## Crystals of three elements: finding a crystal by its longitudinal speed of sound

Here the target is a longitudinal speed of sound of 5.4 km/s, within 0.2 km/s. There are 10 crystals of three elements to choose from. We work through them one at a time with LDA in SIESTA. From earlier calculations we have the mean nearest-neighbour distance of all candidates. The table lists them.

```
candidate,structure,mean nearest-neighbour distance (Å)
Ga3As2P,I-4m2,2.400
Mg3NiO4,Pm-3m,2.068
TlCuTe2,I-42d,2.629
LiInS2,P3m1,2.377
YAsO4,I4_1/amd,1.801
BSbO4,I4_1/amd,1.576
Ba3SrF8,Pm-3m,2.528
ReW2O9,Cmmm,1.868
CoSiGe,P4/nmm,2.331
LiCdN,half-Heusler,2.274
```

For crystals of three elements, earlier results link mean nearest-neighbour distance and longitudinal speed of sound. Where the mean nearest-neighbour distance is larger, the longitudinal speed of sound is mostly lower. That steers the search.

The first candidate is Mg3NiO4. Its longitudinal speed of sound comes out at 8.9 km/s.

That is too high. So we pick a crystal with a larger mean nearest-neighbour distance: TlCuTe2, whose mean nearest-neighbour distance is 2.629 Å. It gives 3.2 km/s.

The last two results, joined by a straight line, point to a mean nearest-neighbour distance of roughly 2.412 Å. Next: Ga3As2P (2.400 Å), result 5.3 km/s.

This is the crystal we were looking for.